Using PBE in VASP, I calculate the volume per atom of 10 crystals that contain niobium one by one until one comes to 24.56 Å³, within 0.60 Å³. The mean atomic mass of each candidate is already known and listed below.

| candidate | mean atomic mass (u) |
|---|---|
| KNbO2 (P-3m1) | 41.0 |
| NbRe2 (P6/mmm) | 155.1 |
| TiNb2Te4 (R-3m) | 106.3 |
| NbCd3 (Cu3Au type) | 107.5 |
| Nb3C5 (Cmcm) | 42.3 |
| NbC2 (R-3m) | 39.0 |
| Nb2SnTe3 (P4mm) | 114.6 |
| NbMn (NiAs type) | 73.9 |
| NbB2P3 (P6/mmm) | 34.6 |
| NbSiO4 (F-43m) | 30.8 |

For crystals that contain niobium, a higher mean atomic mass has mostly gone with a larger volume per atom in earlier results, and this guides my choice.

Starting with NbC2, I find 10.15 Å³. This is too low, so I take a crystal with a higher mean atomic mass next: Nb2SnTe3, whose mean atomic mass is 114.6 u. It gives 24.85 Å³. So this crystal is the one I wanted, and I stop here.